This brief looks among 12 crystals that contain arsenic for one with a transverse speed of sound of 4.04 km/s, with a tolerance of 0.06 km/s. Runs use PBEsol in the unnamed plane-wave code, one candidate at a time. Known values of the mean atomic mass for the candidates:

```
candidate            mean atomic mass (u)
MgSiAs2 (I-42d)                     50.56
Al4GaAsP4 (R3m)                     37.65
MgZr2As3Cl (P4/mmm)                 66.71
Sc6As2S (C2/m)                      50.18
Al2GaInSbAs3 (Cm)                   73.13
Sn2As2O7 (Fd-3m)                    45.39
Al2Ga4As3P3 (Pm)                    54.21
Al4AsP3 (Cm)                        34.47
Zn3Al3Sb2AsSe3 (Cm)                 69.37
Al4AsP3 (Amm2)                      34.47
Lu2VAsO8 (I-4m2)                    50.32
Zn3In3As2PTe3 (Cm)                  92.02
```

Guide for the choice: in earlier results for crystals that contain arsenic, crystals with a higher mean atomic mass have mostly had a lower transverse speed of sound. I start with Lu2VAsO8, which gives 3.00 km/s. Below the target, so the next candidate should have a lower mean atomic mass. Al4AsP3 (Amm2), at 34.47 u, gives 4.03 km/s. That puts it within the tolerance of the target, so this is the crystal sought, found after two runs.